### BaCaZrHfO6 (Pmmm): minimum direct gap against pressure

For BaCaZrHfO6 (Pmmm), the minimum direct gap is to be brought to 3.571 eV within 0.005 eV by choosing the pressure. Runs use PBE in CP2K 2026.2. Before these calculations, each structure was relaxed using PBEsol. The choice is restricted to 0, 3, 6 and 9 GPa.

First run at 3 GPa: the result is 3.515 eV. The value is below the target. With only one run the direction is unclear, so 0 GPa is tried next, giving 3.482 eV. The last two runs, joined by a straight line, point to about 8.1 GPa. The run is made at 9 GPa, the nearest setting, and gives 3.573 eV. That meets the target of 3.571 eV within the tolerance, so no further runs are needed.